This section finds, by PET-OMat-S calculations in UPET, the pressure at which the mean nearest-neighbour distance of AuPd2 (Cmcm) comes within 0.0020 Å of 2.7815 Å. Calculations are available only at 0, 2, 4 and 8 GPa.

Run 1: 0 GPa, result 2.8227 Å.
The result is too high. The next setting, 2 GPa, was taken on the side indicated by the fact that pressure usually brings the atoms closer together. It gave 2.8114 Å.
A straight line through the last two runs reaches the target at about 7.3 GPa. The nearest available setting is 8 GPa, which gives 2.7816 Å.
This is within the tolerance of the target, and the search ends.